Biaxial strain in the (0001) plane as a means to set the band gap of B2PN (R3m)

At which biaxial strain in the (0001) plane does the band gap of B2PN (R3m) come to 0.308 eV, within 0.020 eV? This is answered with PBE in CP2K 2026.2. The calculations cover only the settings -1, 0, +1 and +2 %.

Starting at 0 %, the value is 0.466 eV.

The value is too high. The direction is not yet known. A second run at +1 % gives 0.610 eV.

A straight line through the last two points crosses the target at about -1.1 %. The run at -1 %, the nearest setting, gives 0.299 eV.

The result is close enough to the target. The search took three runs.